Finding a chosen ionisation energy among sheets that contain antimony

Goal: among 11 sheets that contain antimony, find one with an ionisation energy of 6.33 eV (tolerance 0.05 eV). Each candidate is calculated separately in VASP at the HSEsol level. Relaxation of the structures was done separately, with PBE+D3(BJ), before the runs listed here.

Known band gap values for the candidates, from earlier calculations:

| candidate | form | band gap (eV) |
|---|---|---|
| Sb2Se3 | 2 layers | 1.187 |
| BiSbTe3 | 2 layers | 0.698 |
| BiSbTeSe2 | 2 layers | 0.833 |
| Sb2S3 | single layer | 1.137 |
| Sb2Te3 | 2 layers | 0.838 |
| Sb2TeSe2 | 2 layers | 0.688 |
| BiSbSe2I2 | 2 layers | 2.002 |
| BiSbS3 | 2 layers | 1.337 |
| BiSb3Te6 | 2 layers | 0.625 |
| Bi3SbTe6 | single layer | 1.287 |
| Sb2Te2O | 2 layers | 0.782 |

Guide for the choice: in earlier results for sheets that contain antimony, band gap and ionisation energy mostly rise together.

Run 1 is BiSb3Te6. Result: 5.01 eV. The result lies below the target. The next candidate therefore has a larger band gap: BiSbS3, at 1.337 eV, which gives 6.23 eV. To bring the value up, BiSbSe2I2 is chosen (band gap 2.002 eV, larger). Result: 6.32 eV. Match found. The search ends with this crystal.